We calculate the volume per atom of 9 crystals of four elements one by one with PBE in the unnamed code until one reaches 17.10 Å³ within 0.70 Å³.

For all candidates, the mean atomic mass is known in advance, as the following table shows.

```
candidate            mean atomic mass (u)
AlIn2As2P (P6/mmm)                  72.91
CrAlBN2 (P4/mmm)                    23.56
GaBiTe2Se (P4/mmm)                 122.57
Zr2VP2O (P4/mmm)                    51.89
GaAuC2N2 (C2/m)                     53.12
ScTl2PtN3 (P3m1)                    98.69
Cs2Ta2AlPt (P4/mmm)                141.63
BaAg2GeS4 (I-42m)                   69.24
Ti2BeAlB (P3m1)                     28.51
```

Earlier results establish a rule that holds for crystals of four elements: the mean atomic mass and the volume per atom mostly rise together. This rule steers the search.

1. We begin with Ti2BeAlB, which gives 13.63 Å³.
2. The result is too low. A higher mean atomic mass points to Zr2VP2O, with 51.89 u, and the calculation gives 16.87 Å³.

The value lies within the tolerance, so this is the crystal in question and no further candidates need checking.